The aim is to find the biaxial strain in the (110) plane that brings the minimum direct gap of GaAs (zinc blende) to 1.041 eV, within 0.030 eV. We answer this with HSE06@PBE in GPAW. The crystal structures come from a prior relaxation with PBEsol. The available settings are limited to -2, -1, 0, +1 and +2 %.

Our starting point is 0 %, with a result of 1.263 eV. This is too high, and a single run does not show which way to go, so we add a run at -2 %. It gives 1.370 eV.

The change goes the wrong way, so the next run uses +1 %, on the other side, and gives 1.051 eV. The search therefore ends after three runs, since the result falls within the tolerance.